The band gap of C (P6_3/mmc) depends on the thickness of a hydrogen-capped film with (10-10) faces. The aim is a value of 3.5 eV, within 0.1 eV. The runs use PBE0@PBE in GPAW 26.7.0. The structures used here come from an earlier relaxation with PBE. Calculations are available only at 4.4, 8.7, 13.1 and 17.4 Å.

The first run is at 17.4 Å. It gives 3.2 eV.

A value that is too low came from the first run. That run used a setting at the end of the range. The remaining candidates all lie on one side. 13.1 Å comes next. The result is 3.3 eV.

The last step brought the value closer but not close enough. The search continues to 8.7 Å. The result is 3.5 eV.

The target of 3.5 eV is reached within the tolerance. The search ends after three runs.